## Setting the strain along [001] under uniaxial stress to reach a wanted minimum direct gap for La2Sn2O7 (Fd-3m)

The task: find the strain along [001] under uniaxial stress at which La2Sn2O7 (Fd-3m) has a minimum direct gap of 2.783 eV, give or take 0.006 eV. Each trial is a revTPSS calculation run in VASP 6.6.1. Keep in mind that results can be obtained for -3, -2, -1 and 0 % only, so those are the settings we can check.

Our first try is at 0 %, and it comes out at 2.897 eV.

We began at one end of the range and got a value above the target. The search can only continue in one direction now. Trying -2 % gives 2.825 eV.

A straight line through the last two runs reaches the target at about -3.2 %. The nearest available setting is -3 %, and it gives 2.780 eV.

This meets the target of 2.783 eV within the tolerance, which took three runs in all.

Here is the complete list of runs, in the order in which they were done.

| strain (%) | minimum direct gap (eV) |
|---|---|
| 0 | 2.897 |
| -2 | 2.825 |
| -3 | 2.780 |